We search among 8 crystals of space group C222 that contain tin for one with a maximum zone-centre phonon frequency without LO shift of 363 cm⁻¹ within 9 cm⁻¹, computing one candidate at a time with SevenNet-l3i5 in SevenNet.

The following table gives the bulk modulus of the candidates, as obtained in earlier calculations.

\begin{tabular}{lr}
\hline
candidate & bulk modulus (GPa) \\
\hline
NiPdSn8 & 53 \\
NiCuSn8 & 50 \\
CoCuSn8 & 53 \\
CuAuSn8 & 48 \\
NiAuSn8 & 46 \\
NbSi4Ge6Sn & 66 \\
CoNiSn8 & 59 \\
HfSi4Ge6Sn & 71 \\
\hline
\end{tabular}

The choice follows a trend seen in earlier results for crystals of space group C222 that contain tin. Those with a higher bulk modulus mostly also have a higher maximum zone-centre phonon frequency without LO shift.

1. We start with NiAuSn8. The calculation gives 130 cm⁻¹.
2. The result lies below the target. We move to a higher bulk modulus and choose NbSi4Ge6Sn (66 GPa), which yields 365 cm⁻¹.

With its value inside the tolerance around the target of 363 cm⁻¹, this crystal completes the search after two runs.